For Zr2CS (P6_3/mmc), which pressure brings the lattice parameter c to 12.048 Å, within 0.007 Å? We calculate it with SCAN, using VASP. The available runs are at 0, 2.5, 5 and 7.5 GPa only.

The first run, at 0 GPa, gives 12.188 Å.

So far the result is too high. The physics helps here: pressure usually shortens the lattice parameters. Following that, we run 2.5 GPa and obtain 12.138 Å.

A straight line through the last two runs reaches the target at about 7.0 GPa. The nearest available setting is 7.5 GPa, and it gives 12.047 Å.

This is close enough to 12.048 Å, within the tolerance. The search ends after three runs.

All the runs so far appear below, from first to last.

```
pressure (GPa)	c (Å)
0	12.188
2.5	12.138
7.5	12.047
```